The goal is the strain along [0001] under uniaxial stress at which AlCuO2 (P6_3/mmc) has a density of 5.162 g/cm³, to within 0.004 g/cm³. Runs use PBEsol in GPAW 26.7.0. The calculations can be run at -4.5, -3, -1.5 and 0 % and at no other settings.

We start at 0 % and obtain 5.075 g/cm³. So far the result is too low. It is known that stretching a crystal usually lowers its density, so −1.5 % is the next setting to try. It gives 5.109 g/cm³. A straight line through the two latest runs hits the target near −3.8 %, so the next run is at −4.5 %. It gives 5.163 g/cm³. This is within the tolerance, so the search ends.